# A target minimum optical phonon frequency among crystals with the Heusler structure that contain palladium

Which of 10 crystals with the Heusler structure that contain palladium has a minimum optical phonon frequency of 116 cm⁻¹, within 2 cm⁻¹? We calculate the minimum optical phonon frequency for one candidate at a time with PBEsol in VASP 6.6.1.

Below we list the mean atomic mass, which is already available for all candidates.

```
candidate,mean atomic mass (u)
YInPd2,104
LiIn2Pd,86
ZrAlPd2,83
Cu2PdSn,88
TiHgPd2,115
LiPd2Si,62
TiZnPd2,82
AuPd2Bi,155
FeCoPd2,82
TiPd2Sn,95
```

Earlier work on crystals with the Heusler structure that contain palladium suggests a helpful rule for them: where the mean atomic mass is higher, the minimum optical phonon frequency is mostly lower. This guides the choice.

Starting with LiPd2Si, the calculation gives 146 cm⁻¹. Too high, so a higher mean atomic mass is called for. The next choice is TiPd2Sn, at 95 u, and it yields 89 cm⁻¹. With the result below the target, we try TiZnPd2, whose mean atomic mass of 82 u is lower. Its result is 115 cm⁻¹. This is the crystal we were looking for, so the search stops here.